Calculations with PBE in VASP 6.6.1 are made for one candidate at a time to find which of 11 crystals of space group P4mm has a density of 5.6 g/cm³ to within 0.4 g/cm³.

Values of mean atomic mass, available for all candidates, are given in the following table.

| candidate | mean atomic mass (u) |
|---|---|
| Na2Al2SiPb | 56 |
| Fe4CoNi2Pt | 74 |
| Y2AlCo2As | 66 |
| Rb2Mg2BiSb | 92 |
| CdCu2SnO4 | 53 |
| AlCuO2 | 31 |
| Co3PtSi4 | 61 |
| MnFe3Pd2Pt2 | 103 |
| Ti3Ta3C4N2 | 64 |
| Ta2CrWN2 | 104 |
| AlPt2Ir2As | 146 |

The choice of candidates follows a trend seen earlier for crystals of space group P4mm. Where the mean atomic mass is higher, the density is mostly higher as well.

1. First candidate: Co3PtSi4. Calculated density: 8.2 g/cm³.
2. Since the result is above target, AlCuO2 is chosen for its lower mean atomic mass of 31 u. It gives 4.6 g/cm³.
3. Too low. Moving to a higher mean atomic mass, CdCu2SnO4 (53 u) is calculated and yields 5.6 g/cm³.

This crystal meets the target, and no further candidates need to be checked.